The aim here is to find the share of As replaced by P for which Al5GaAs6 (Pmm2) has a lattice parameter b of 11.687 Å, within 0.020 Å, using PET-OMAD-S calculations in UPET 0.3.1. Runs are limited to 0, 16.7, 66.7, 83.3 and 100 %, and no intermediate settings are available.

The first run, at 100 %, gives 11.597 Å.
A value that is too low at the outermost setting leaves only one direction for the search. The next run therefore used 83.3 %, and the value obtained was 11.674 Å.
The deviation from the target is now within the tolerance. In all, two runs were made.